We look for the biaxial strain in the (111) plane at which MnCo2Si (Heusler) has a density of 7.77 g/cm³ (to within 0.02 g/cm³), using LDA in the unnamed plane-wave code. Runs can be performed at -2, -1, 0, +1 and +2 %, but not at any intermediate setting.

The first calculation, at 0 %, yields 7.99 g/cm³.

The value we have is too high, and stretching a crystal usually lowers its density. This places the next run at +2 %, which returns 7.77 g/cm³. This lies within the tolerance, which completes the search.